Matching a wanted ionisation energy within films with (0001) faces

The goal is an ionisation energy of 6.555 eV, with a tolerance of 0.200 eV. We go through 9 films with (0001) faces one at a time and calculate the ionisation energy with PBEsol in GPAW 26.7.0. Earlier calculations give the mean nearest-neighbour distance of each candidate, as listed below.

| candidate | crystal structure | film | mean nearest-neighbour distance (Å) |
|---|---|---|---|
| Ge15P2N18(0001) | – | 8 Å, P at the surface | 1.8392 |
| LuF3(0001) | P-3c1 | 10.3 Å | 2.2419 |
| Al2O3(0001) | R-3c | 13.0 Å | 1.8243 |
| CO2(0001) | P3_121 | 4.6 Å | 1.2902 |
| CaMg2Bi2(0001) | P-3m1 | 22.8 Å | 2.9587 |
| Lu2O3(0001) | P-3m1 | 11.4 Å | 2.2188 |
| SnO2(0001) | P3_121 | 10.4 Å | 1.9392 |
| MgGeO3(0001) | R-3 | 18.3 Å | 1.9066 |
| Bi(0001) | R-3m | 3.9 Å | 3.0738 |

The search draws on earlier results for films with (0001) faces, which show that a larger mean nearest-neighbour distance mostly comes with a lower ionisation energy.

First, we calculate Ge15P2N18(0001) and obtain 5.783 eV. Too low, so we turn to Al2O3(0001), whose mean nearest-neighbour distance of 1.8243 Å is smaller. It gives 6.588 eV. This meets the target of 6.555 eV, and the search stops after two runs.